The workflow varies the share of O replaced by S for CdO (zinc blende). It stops when the calculated mean nearest-neighbour distance is within 0.02 Å of 2.25 Å. All runs use PBEsol in GPAW. The available settings are limited to 0, 25, 50, 75 and 100 %.

The first run is at 0 %. It gives 2.19 Å.

An extreme setting was used first. Its result is too low. This leaves the settings on one side only. The workflow selects 50 % from them and obtains 2.29 Å.

A straight line through the last two runs reaches the target at about 30 %. The nearest available setting is 25 %. The run at 25 % gives 2.24 Å.

This meets the tolerance. The workflow ends the search.